**Minimum direct gap of In2Ge2O7 (C2/m) as a function of biaxial strain in the (001) plane**

For In2Ge2O7 (C2/m), which biaxial strain in the (001) plane gives a minimum direct gap of 1.791 eV, within 0.006 eV? Each run is a GAM calculation in VASP 6.6.1. The calculations can be done at 0, +0.5, +1 and +1.5 % and at no other setting.

At 0 %, the first run gives 1.875 eV. The first run used a setting at one end of the range. Its result was too high. Only settings on one side remain. The next run uses +1 % and gives 1.789 eV. The target was 1.791 eV. This result is within the tolerance, so the search ends.